## Biaxial strain in the (0001) plane required for a given volume per atom of AlAgTe2 (P-3m1)

Calculations with PET-OMat-S in UPET 0.3.1 determine which biaxial strain in the (0001) plane brings the volume per atom of AlAgTe2 (P-3m1) to 25.781 Å³, within 0.050 Å³. The settings at which a run can be performed are -1.5, 0, +1.5 and +3 %, and no intermediate values are available.

The first run, at 0 %, gives 25.451 Å³. +3 % is chosen next because the value so far is too low and stretching a crystal usually gives it more volume. It gives 26.174 Å³.

Fitting a straight line to the last two results puts the target near +1.4 %. The run is made at +1.5 %, the nearest available setting, and gives 25.782 Å³. With this result inside the tolerance of the target, the search is complete.